Setting the lattice parameter a of MgBi2O6 (P4_2/mnm) by variation of share of Bi replaced by Sb

For MgBi2O6 (P4_2/mnm), the share of Bi replaced by Sb is varied until the lattice parameter a comes to 4.734 Å within 0.009 Å. Method: r2SCAN+D3(BJ), program: the unnamed code. Only the settings 0, 25, 50, 75 and 100 % are available for calculation.

The first run is made at 25 %. Result: 4.779 Å. Too high, but one run does not show which way to go. At 50 %, 4.740 Å is obtained. This falls within the tolerance, so no further settings were tried.